Searching among crystals of space group P-4m2 for a chosen band gap

Which of 10 crystals of space group P-4m2 reaches a band gap of 1.0 eV, within 0.1 eV? We compute candidates one by one using rev-vdW-DF2 in VASP. The mean nearest-neighbour distances of the candidates come from earlier calculations and are listed below.

```
candidate    mean nearest-neighbour distance (Å)
Pb2SO                                      2.651
ZrGeO4                                     1.960
LuZnTlC2                                   2.358
B2SbAs                                     2.155
ZnHgSe2                                    2.534
CrTl2Fe3Se4                                2.551
SiGeO4                                     1.722
HfGeO4                                     1.951
TiGeO4                                     1.861
YZnTlC2                                    2.401
```

Earlier results for crystals of space group P-4m2 show that those with a larger mean nearest-neighbour distance mostly have a smaller band gap. This guides the choice of candidates.

1. First candidate: Pb2SO. Its band gap comes out at 0.2 eV.
2. We need a higher value and turn to LuZnTlC2, with a smaller mean nearest-neighbour distance of 2.358 Å. It returns 0.0 eV.
3. The value for LuZnTlC2 drifts away from the target. The mean nearest-neighbour distance guides the search only in part, and we proceed. We need a higher value and turn to ZrGeO4, with a smaller mean nearest-neighbour distance of 1.960 Å. It returns 1.0 eV.

This crystal fits 1.0 eV, so the search closes after three runs.